At which strain along [0001] under uniaxial stress does the volume per atom of Ga2GeTe4 (R-3m) come to 27.3 Å³, within 0.1 Å³? We answer this with rev-vdW-DF2 calculations in Quantum ESPRESSO 7.5. We can run the calculation at -1.5, 0, +1.5 and +3 %, and at no other setting.

First run: at 0 %, the value is 27.0 Å³.

The value so far is too low. We know that stretching a crystal usually gives it more volume. The next setting is therefore +1.5 %. It gives 27.3 Å³. The target of 27.3 Å³ is met within the tolerance. The search stops here.